For Cs2PtF6 (Fm-3m), the volume per atom is to be brought to 29.425 Å³, within 0.400 Å³, by varying the share of F replaced by Cl. Calculations with r2SCAN in the unnamed code supply the values. Results can be obtained at 0, 16.7, 50, 83.3 and 100 %, but not at intermediate settings.

The search begins at 0 %, which gives 20.473 Å³. A value too low at the extreme setting leaves settings on one side only. Of these, 16.7 % comes next. Its result is 22.061 Å³. The last two runs, joined by a straight line, meet the target near 94 %. Of the available settings, 100 % is closest. It gives 30.686 Å³. By a linear estimate from the two most recent runs, the target lies at about 88 %. At 83.3 %, the nearest available setting, the result is 29.610 Å³. The target was 29.425 Å³. This result is within the tolerance, so no further run is needed.